## Tuning the density of TiVO4 (I-4m2) by biaxial strain in the (001) plane

To find the biaxial strain in the (001) plane at which the density of TiVO4 (I-4m2) comes to 3.82 g/cm³ within 0.01 g/cm³, we ran PET-OMat-S calculations in UPET 0.3.1. Only the settings 0, +1.2, +2.4 and +3.6 % were available for the runs.

The search began at 0 %. The result was 3.88 g/cm³. Because stretching a crystal usually lowers its density and the last result was too high, the next setting followed directly: +2.4 %. Its run gave 3.83 g/cm³. That result met the target of 3.82 g/cm³, and no further runs were made.